Finding the strain along [001] under uniaxial stress at which PdPtSiGe (Pm) reaches a target transverse strain

The aim was to find the strain along [001] under uniaxial stress that brings the transverse strain of PdPtSiGe (Pm) to −0.309 %, within a tolerance of 0.070 %, on the basis of r2SCAN calculations carried out in VASP. Runs can be carried out only at -2, -1, +1 and +2 %, with no intermediate settings.

The search starts at −2 % with a result of 0.741 %. With the current value too high, the choice of the next setting follows from the fact that a crystal that is stretched in one direction usually shrinks across it. Accordingly, +1 % is calculated next and yields −0.353 %. This agrees with the target of −0.309 % within the tolerance, and the search therefore ends here.